On the pressure required for a given Fermi velocity of CuBiS2 (P3m1)

For CuBiS2 (P3m1), the pressure is sought at which the Fermi velocity equals 4.21 ×10⁵ m/s within a tolerance of 0.02 ×10⁵ m/s. The calculations are done with PBEsol in VASP. A run may be performed at each of the settings 0, 2, 4 and 6 GPa, but at no other setting.

The search begins at 0 GPa, where the result is 3.91 ×10⁵ m/s.
The first run, at the extreme setting, gave a value that was too low, which leaves only one direction open. The run at 2 GPa comes next and yields 4.07 ×10⁵ m/s.
A straight line through the last two runs reaches the target at about 3.7 GPa. The nearest available setting is 4 GPa, which gives 4.22 ×10⁵ m/s.
This result is acceptable within the tolerance, which ends the search.

The runs described above are listed in the table below, in the order in which they were carried out.

```
pressure (GPa)  mean Fermi velocity (×10⁵ m/s)
0                                         3.91
2                                         4.07
4                                         4.22
```